One candidate at a time, PET-OMAD-S calculations in UPET give the maximum zone-centre phonon frequency without LO shift of 12 crystals that contain platinum, until one reaches 1044.0 cm⁻¹ within 10.0 cm⁻¹.

The mean atomic mass of each candidate is already known and listed below.

| candidate | structure | mean atomic mass (u) |
|---|---|---|
| Pt2SiSn | Pmc2_1 | 134.2 |
| PtRu5 | P-6m2 | 116.7 |
| ZrPt | Cmcm | 143.2 |
| Pd3Pt5Si8 | Pm | 95.0 |
| LiZnPt6 | P4/mmm | 155.3 |
| PtPN3 | Amm2 | 53.6 |
| CuPtSb2 | P-3m1 | 125.5 |
| YPtBi | half-Heusler | 164.3 |
| NbPt2 | Immm | 161.0 |
| PdPtS2 | Pmm2 | 91.4 |
| Pt2SiGe | Pmma | 122.7 |
| Ti3Al6CuPt2 | Imm2 | 63.3 |

For crystals that contain platinum, previous calculations show a trend: as the mean atomic mass rises, the maximum zone-centre phonon frequency without LO shift mostly falls. A higher mean atomic mass therefore suggests a lower maximum zone-centre phonon frequency without LO shift.

We begin with ZrPt. Its maximum zone-centre phonon frequency without LO shift comes out as 188.9 cm⁻¹. The last value is too low. A lower mean atomic mass points to PtPN3, at 53.6 u, which gives 1045.0 cm⁻¹. Its value matches the target of 1044.0 cm⁻¹ within the tolerance, so this is the crystal the search looked for.